### Searching crystals with the Heusler structure that contain indium for a chosen Fermi velocity

Among 13 crystals with the Heusler structure that contain indium, one with a Fermi velocity of 3.705 ×10⁵ m/s, within 0.300 ×10⁵ m/s, is wanted. The calculations are done with PBE in VASP 6.6.1, candidate by candidate.

Earlier calculations give the volume per atom for every candidate, as shown in the following table.

| candidate | volume per atom (Å³) |
|---|---|
| Eu2InHg | 30.151 |
| Sr2NdIn | 37.917 |
| InNi2Sn | 15.940 |
| Mg2MnIn | 20.099 |
| YInAu2 | 21.464 |
| ScInNi2 | 15.520 |
| LiIn2Rh | 17.379 |
| MnInCu2 | 14.950 |
| LaInAg2 | 23.816 |
| MgInPd2 | 17.102 |
| Sr2LuIn | 35.887 |
| ScInPd2 | 17.877 |
| TmLuIn2 | 26.269 |

In earlier results for crystals with the Heusler structure that contain indium, the volume per atom and the Fermi velocity mostly move in opposite directions, so a larger volume per atom points to a lower Fermi velocity. This guides the choice. We begin with LiIn2Rh. Its Fermi velocity comes out as 8.790 ×10⁵ m/s. The value lies above the target. We therefore choose a crystal with a larger volume per atom, namely Sr2LuIn (35.887 Å³), which gives 3.751 ×10⁵ m/s. That is close enough to 3.705 ×10⁵ m/s, and the search among the crystals is complete.